This section concerns the biaxial strain in the (001) plane needed for the band gap of GaP (zinc blende) to reach 1.954 eV, within a tolerance of 0.020 eV. I ran G0W0@PBE calculations in ABINIT at successive settings. The structures used here had been relaxed with PBEsol in advance. Calculations can be carried out only at the following settings: -3, -2, -1 and 0 %.

My first run used 0 % and gave a value of 2.150 eV.

Starting from an extreme setting gave a value that was too high. With every remaining setting on one side, −2 % was tried next, and the result was 1.949 eV.

This lies within the tolerance around the target of 1.954 eV, so I ended the search after two runs.